At which biaxial strain in the (001) plane does the minimum direct gap of Mg2Cd2Te3Se (Fmm2) come to 2.052 eV, within 0.006 eV? This is determined from HSE06@PBE calculations carried out in GPAW 26.7.0. The calculations were performed on structures relaxed beforehand with PBEsol. The available runs are restricted to 0, +0.8, +1.6 and +2.4 %, and no intermediate settings can be computed.

The initial run is made at +0.8 % and yields 2.165 eV. This exceeds the target. To establish which way the value changes, a second run is made at 0 %, with the result 2.172 eV. The change moved the value away from the target. The next run is therefore made on the other side, at +1.6 %, and yields 2.110 eV. A linear estimate from the last two runs gives about +3.10 %. Since +2.4 % is the nearest available setting, it is used next, yielding 2.056 eV. This value meets the target of 2.052 eV within the tolerance, and no further run is needed.